Screening crystals of space group P3m1 for a target maximum zone-centre phonon frequency without LO shift

For 11 crystals of space group P3m1, the maximum zone-centre phonon frequency without LO shift is calculated with PET-OMat-S in UPET, candidate by candidate, until one reaches 279.2 cm⁻¹ within 20.0 cm⁻¹. Earlier calculations give the bulk modulus of each candidate, listed below.

| candidate | bulk modulus (GPa) |
|---|---|
| AlGa2N3 | 175 |
| Ti2NbCN2 | 265 |
| Zn2Be2SeS3 | 73 |
| TaW2CN2 | 350 |
| Be3HgSeS3 | 72 |
| CoNi2Mo2Si4 | 171 |
| AlCuAg | 107 |
| Al2InBAs4 | 67 |
| AuPdSn2 | 79 |
| Cd2Hg2SeS3 | 49 |
| NbSi5C6 | 199 |

Earlier results for crystals of space group P3m1 show that those with a higher bulk modulus mostly have a higher maximum zone-centre phonon frequency without LO shift. The search uses this to choose the next candidate. The first candidate is Zn2Be2SeS3, with a maximum zone-centre phonon frequency without LO shift of 587.2 cm⁻¹. Since the value is above the target, a crystal with a lower bulk modulus is chosen next. This is Cd2Hg2SeS3, at 49 GPa, and it gives 270.6 cm⁻¹. The value meets the target 279.2 cm⁻¹ within the tolerance, so this crystal is the result of the search.